The question is this. At which biaxial strain in the (001) plane does the minimum direct gap of KLaZr2O6 (I-42m) reach 5.446 eV, within 0.030 eV? Calculations with HSE06@PBE in GPAW 26.7.0 will answer it. Each structure had first been relaxed with a different method, r2SCAN. The choice of setting is limited. A run can be made at -2.4, -1.2, 0, +1.2 and +2.4 % only.

The search starts at 0 %, which gives 5.645 eV. This is too high. One run does not show which way to go. A second run is therefore made at +2.4 %. It gives 5.369 eV.

Drawing a straight line through the last two points, we expect the target near +1.7 %. The run at +1.2 %, the nearest setting, gives 5.501 eV. The target of 5.446 eV falls between the results of +1.2 % and +2.4 %, which are adjacent settings. Both miss the tolerance. We therefore report +1.2 % as the closest, with 5.501 eV. A linear estimate gives about +1.7 % for the target.

For reference, the runs are listed below in the order in which they were made.

```
strain (%),minimum direct gap (eV)
0,5.645
2.4,5.369
1.2,5.501
```